Crystals that contain strontium screened for a given elastic constant C12

Among 14 crystals that contain strontium, we looked for a crystal with an elastic constant C12 of 101 GPa, within 3 GPa. Each candidate was calculated separately with MACE-MPA-0 in MACE 0.3.16.

We started from the formation energy of the candidates, which earlier calculations had already provided, as given below.

```
candidate   structure  formation energy (eV/atom)
Sr3SiS           P3m1                     -0.7604
SrPd2AsP         I4mm                     -0.7949
SrVS3        P6_3/mmc                     -1.2753
SrGa2          P6/mmm                     -0.5114
Sr2RuGeO6        I4/m                     -2.0976
Sr2CaSe3        P-3m1                     -2.0567
SrMgS2           R-3m                     -1.7227
BaSrHfTiO6   P4_2/mmc                     -3.3758
SrB6            Pm-3m                     -0.4663
SrTiAl2O6       P-3m1                     -2.9173
SrZrAl2O6       P-3m1                     -3.0524
Sr2TiSnO6       Fm-3m                     -2.8237
Sr2ZrPbO6        P4/m                     -2.6102
SrNbAsO6         P312                     -2.3877
```

For crystals that contain strontium, earlier results had shown that the formation energy and the elastic constant C12 mostly moved in opposite directions, with a higher formation energy giving a lower elastic constant C12. We relied on this when choosing. Sr2TiSnO6 was taken first, and its elastic constant C12 came out at 87 GPa. That was too low, so a crystal with a lower formation energy came next: BaSrHfTiO6, whose formation energy was -3.3758 eV/atom. It gave 100 GPa. With this result close enough to 101 GPa, the search among the crystals was complete.